I want the biaxial strain in the (0001) plane at which the volume per atom of BaZrB2O6 (R-3) reaches 12.965 Å³, within 0.006 Å³. I calculate it with PBEsol in Quantum ESPRESSO. I have no settings other than -3, -2, -1 and 0 % to work with.

I start at -1 %. It gives 12.979 Å³. I need to correct a value that is too high. Given that stretching a crystal usually gives it more volume, the setting to try is -2 %. It yields 12.949 Å³. The results for -2 % and -1 % lie on either side of 12.965 Å³, and these two settings are neighbours. Both are outside the tolerance, so the search stops here. -1 % comes closest, with 12.979 Å³. A linear estimate gives -1.5 % for the target.